The question is which pressure gives NbS (NiAs type) a volume per atom of 14.877 Å³, to within 0.030 Å³. I answered it with HSE06 calculations in the unnamed code. Runs are only available at 0, 2.5, 5 and 7.5 GPa.

At 0 GPa the result is 15.258 Å³. Pressure lowers the volume per atom. With the current value too high, that points to 2.5 GPa, and the run there gives 15.071 Å³. Drawing a straight line through the last two results gives about 5.1 GPa. At 5 GPa, the closest setting, the result is 14.896 Å³. That is within the tolerance, so the search stops here.

The runs described above, in order:

```json
[
  {"pressure (GPa)": 0, "volume per atom (Å³)": 15.258},
  {"pressure (GPa)": 2.5, "volume per atom (Å³)": 15.071},
  {"pressure (GPa)": 5, "volume per atom (Å³)": 14.896}
]
```